In this example we ask which of 9 crystals that contain gallium has a volume per atom of 23.08 Å³, within 0.70 Å³. The volume per atom is calculated for one candidate at a time, using r2SCAN in VASP. We already know the mean atomic mass of all candidates. It is listed below.

\begin{tabular}{lr}
\hline
candidate & mean atomic mass (u) \\
\hline
V3Ga (Cmmm) & 55.64 \\
AlGa3Sb4 (P-43m) & 90.40 \\
Ga2Mo (P6\_3/mmc) & 78.47 \\
ScGaO3 (Pnma) & 32.54 \\
AlGaIn2N4 (P-4m2) & 47.80 \\
AlGa2InSb2As2 (Cm) & 84.33 \\
AlGaIn4Sb6 (Cm) & 107.21 \\
Al3GaSb3P (R3m) & 68.37 \\
TiGaNi2 (Heusler) & 58.74 \\
\hline
\end{tabular}

Within crystals that contain gallium, earlier results show that the volume per atom is mostly larger when the mean atomic mass is higher. This observation guides the choice that follows.

1. The first candidate is AlGaIn2N4, with a calculated volume per atom of 13.10 Å³.
2. We are below the target, so we look for a higher mean atomic mass. The choice falls on Ga2Mo, with 78.47 u, which gives 16.58 Å³.
3. Because this is too low, the next run is for AlGa3Sb4, a crystal with a higher mean atomic mass (90.40 u). It yields 29.04 Å³.
4. A straight line through the last two results places the target at a mean atomic mass of about 84.69 u. Of the remaining candidates, AlGa2InSb2As2 comes nearest, with 84.33 u, and it gives 27.24 Å³.

In summary, the search closes without a result. The results so far and the guiding rule point to a mean atomic mass between 78.47 u and 84.33 u, but no untried candidate lies in that range. Across four runs, the closest value was 27.24 Å³, obtained for AlGa2InSb2As2.